How to pick, from crystals that contain oxygen, a crystal with a chosen minimum direct gap

Using GLLB-SC in GPAW 26.7.0, we calculate the minimum direct gap of one candidate at a time, looking among 12 crystals that contain oxygen for one that gives 2.8 eV within 0.1 eV. Before these calculations, the crystal structures had been relaxed with a different method, PBEsol. Here is the mean atomic mass of each candidate, known before the search begins.

| candidate | structure | mean atomic mass (u) |
|---|---|---|
| Al2O3 | R-3 | 20.4 |
| Zr2N2O | I4/mmm | 45.3 |
| AlAuO2 | P6_3/mmc | 64.0 |
| KSbO3 | R-3 | 41.8 |
| ZrTiO4 | R-3m | 33.8 |
| BaTiB2O6 | R-3 | 30.3 |
| Sr2HfTiO6 | P4/mmm | 49.8 |
| CdSO4 | I-4 | 34.7 |
| KSc2CuO4 | C2/m | 32.1 |
| AgCNO | R3m | 37.5 |
| HfTiGe2O8 | Pm | 41.6 |
| TiGe2O6 | C2 | 32.1 |

When we look at earlier results for crystals that contain oxygen, a higher mean atomic mass tends to go with a smaller minimum direct gap. That gives us a sensible way to choose. Our first calculation is for CdSO4, with a result of 7.3 eV. The result is above the target. Following the rule of thumb, we move to a higher mean atomic mass and choose Sr2HfTiO6 (49.8 u), which gives 4.8 eV. A linear estimate from the last two results suggests a mean atomic mass of about 61.9 u. Among the crystals still left, AlAuO2 is nearest, at 64.0 u. Its result is 2.8 eV. We are now close enough to the target of 2.8 eV, and this crystal is the one we wanted.